**Finding the share of Ni replaced by Pt that gives Co4Ni3Cu5 (Pmm2) a chosen volume per atom**

In this part I wanted to find out at which share of Ni replaced by Pt the volume per atom of Co4Ni3Cu5 (Pmm2) reaches 12.9 Å³, within 0.1 Å³. To answer this I ran calculations with PBE in VASP. The settings available to me were 0, 33.3, 66.7 and 100 %, and no others.

For a starting point I chose 33.3 %. This gave 11.9 Å³.

The value was below the target, but with only one run I did not know in which direction to change the setting. I therefore tried 0 % next and got 11.3 Å³.

From a linear estimate based on the last two runs, the target should be at about 89 %. I ran the closest available setting, 100 %, and got 12.8 Å³.

Because this result is within the tolerance of the target, I did not need any further runs.